## Searching crystals that contain gallium for a target volume per atom

Here the question is which of 11 crystals that contain gallium gives a volume per atom of 9.358 Å³. A deviation of 0.600 Å³ is allowed. The volume per atom is calculated candidate by candidate, using MACE-MPA-0 in MACE. The table below shows the known mean atomic mass of each candidate.

```
candidate     structure  mean atomic mass (u)
Ga3In2Sb2As3         Cm                  90.7
Lu2ScGaO6         P-6m2                  56.1
AlGaIn2As2P2         P1                  67.3
Ti2AlGa            Cmmm                  48.1
ScGaBN3            P3m1                  27.9
Ga3AlN4           Pm-3m                  36.5
GaIn4P5            Imm2                  68.4
GaP            wurtzite                  50.3
YScGaN3            Imm2                  40.9
ScAl2GaO6          Imm2                  26.5
GaB5As6            Pmm2                  47.8
```

Among crystals that contain gallium, a higher mean atomic mass mostly goes with a larger volume per atom. Earlier results show this. We use it to pick the next candidate.

The search begins with ScGaBN3. The volume per atom is 10.537 Å³.

Too high. The next candidate needs a lower mean atomic mass. That is ScAl2GaO6, at 26.5 u. Its result is 9.601 Å³.

The value lies within the tolerance. The crystal we wanted has been found.